At which pressure does the density of Rh (diamond) reach 8.04 g/cm³, within 0.02 g/cm³? Calculations with PBE in the unnamed code answer this. We can compute the crystal only at -2, -1, 0, 0.3, 0.7, 1.5, 3, 5, 7.5 and 10 GPa.

A first calculation at 7.5 GPa yields 8.59 g/cm³.

The value so far is too high. Since pressure raises the density, the next run moves to 1.5 GPa, which gives 8.25 g/cm³.

Drawing a straight line through the two latest points puts the target near -2.21 GPa. At -2 GPa, the nearest setting we can use, the value is 8.03 g/cm³.

This one is within the tolerance, and the search finishes.

Every run mentioned so far appears in the table below, listed in the order it took place.

| pressure (GPa) | density (g/cm³) |
|---|---|
| 7.5 | 8.59 |
| 1.5 | 8.25 |
| -2 | 8.03 |